The goal is a minimum direct gap of 9.153 eV for MgF2 (rutile), within 0.005 eV, by adjusting the strain along [110] under uniaxial stress. The runs below were done with HSE06 in VASP. The atomic positions and cell shapes were taken from a prior PBE relaxation. Runs can be set up at -0.8, 0, +0.8 and +1.6 %, but not at any setting other than these.

The first run, at -0.8 %, gives 9.184 eV.
The first run used a setting at one end of the range, and its value came out too high. That leaves only the settings on one side, so the next run uses 0 %. It gives 9.154 eV.
That is within tolerance of the target, so the search stops here.